At which biaxial strain in the (001) plane does the density of AlGa2In3Sb6 (Cm) reach 5.361 g/cm³, within 0.010 g/cm³? Calculations with PBEsol in VASP answer this. Calculations are available only at the following settings: -1.5, -0.75, 0, +0.75 and +1.5 %.

At 0 %, the result is 5.421 g/cm³. The value so far is too high. Since stretching a crystal usually lowers its density, the next run moves to +0.75 %, which gives 5.366 g/cm³. That falls within the tolerance, which ends the search. It took two runs in total.